Which biaxial strain in the (010) plane gives the target volume per atom in Si3GeO8 (C2/m)

For Si3GeO8 (C2/m), the volume per atom is to be brought to 8.449 Å³ within 0.010 Å³ by choosing the biaxial strain in the (010) plane. Runs use PBE in VASP. The choice is restricted to 0, +0.75, +1.5 and +2.25 %.

A first run is made at +1.5 %. It gives 8.635 Å³.

0 % is tried next because the value so far is too high and stretching a crystal usually gives it more volume. The result is 8.448 Å³.

This is close enough: 8.448 Å³ at 0 %. Two runs were needed.

By interpolation, the setting for exactly 8.449 Å³ is about +0.008 %.